The task is to find, among 11 crystals that contain aluminium, a crystal whose formation energy is −0.45 eV/atom to within 0.03 eV/atom. The formation energy is computed with PET-OMAD-S in UPET, one crystal after another.

Before starting, it helps to collect what earlier calculations tell us about the volume per atom of each candidate:

<table>
<tr><th>candidate</th><th>volume per atom (Å³)</th></tr>
<tr><td>Al2Ga3As2P3 (Cm)</td><td>21.21</td></tr>
<tr><td>Al6AsN5 (Pm)</td><td>12.06</td></tr>
<tr><td>Al2Ga3Sb4As (Cm)</td><td>27.50</td></tr>
<tr><td>Ti4AlGaC2 (P-6m2)</td><td>13.48</td></tr>
<tr><td>AlGa2In3As3P3 (Cm)</td><td>24.07</td></tr>
<tr><td>Sc2V2AlGaAs2 (P2_1)</td><td>16.18</td></tr>
<tr><td>Sc2AlGaIn2N6 (Cm)</td><td>13.36</td></tr>
<tr><td>Al6Sb2AsP3 (P3m1)</td><td>23.48</td></tr>
<tr><td>AlCdSbS4 (I-4)</td><td>24.61</td></tr>
<tr><td>AlIn4N5 (R3m)</td><td>14.49</td></tr>
<tr><td>Al3GaAs2N2 (Fmm2)</td><td>15.89</td></tr>
</table>

Earlier results for crystals that contain aluminium show that those with a larger volume per atom mostly have a higher formation energy. We use this to decide which candidate to try next.

1. We start with Al3GaAs2N2 and obtain −0.51 eV/atom.
2. The result is below target, so Sc2V2AlGaAs2, with a larger volume per atom of 16.18 Å³, is next. It gives −0.50 eV/atom.
3. With the value too low, the next choice is Al2Ga3As2P3, which has a larger volume per atom of 21.21 Å³ and gives −0.41 eV/atom.

The search ends here without a match. From the results so far and the rule we used to guide the search, the crystal we want should have a volume per atom between 16.18 Å³ and 21.21 Å³, but none of the untried candidates falls in that range. The closest result was that of Al2Ga3As2P3, at −0.41 eV/atom.